Among 12 crystals of space group I-4m2, one is sought with a minimum direct gap of 3.022 eV, within 0.100 eV. Since each minimum direct gap must be calculated with mBJ in VASP 6.6.1, the candidates are taken one by one. Before the present calculations, all structures were relaxed with PBEsol. Each candidate's mean atomic mass is available beforehand and is shown in the table.

```
candidate  mean atomic mass (u)
ZrSi2SnO8                  32.8
Sc2InN3                    41.1
Al2GaAsP2                  43.4
Zr2TiSiO8                  32.2
Al2BAsP2                   33.6
YTaSi2O8                   37.8
HfTiO4                     48.4
Zn3Te2Se                   88.4
HfSi2GeO8                  36.3
Pb5TeS4                   129.2
Hf2TiSiO8                  46.7
SiGeO4                     27.5
```

Among crystals of space group I-4m2, a higher mean atomic mass has mostly been found together with a smaller minimum direct gap in earlier results. The search makes use of this. The calculation for Al2GaAsP2, the first candidate, yields 2.493 eV. Too low. We move to a lower mean atomic mass and take ZrSi2SnO8, whose mean atomic mass is 32.8 u. The result is 4.494 eV. According to a straight line through the last two points, the target lies at a mean atomic mass of about 40.6 u. The remaining candidate closest to this is Sc2InN3 (41.1 u), giving 3.033 eV. This agrees with the target of 3.022 eV within the tolerance, which identifies the crystal sought after three runs.